# Finding the biaxial strain in the (001) plane that gives MgZnCd2Te4 (I-4) a chosen minimum direct gap

This section describes how I searched for the biaxial strain in the (001) plane at which the minimum direct gap of MgZnCd2Te4 (I-4) equals 1.821 eV within 0.001 eV, with calculations at the HSE06@PBE level in GPAW 26.7.0. All calculations used structures that had previously been relaxed with PBE. Only -1, -0.5, 0, +0.5 and +1 % can be used as settings.

At 0 %, the first calculation yields 1.814 eV. The result falls short of the target, but from one run I cannot tell whether to increase or decrease the setting. A second run at -0.5 % gives 1.821 eV. The value is within the tolerance, so the search was complete after two runs.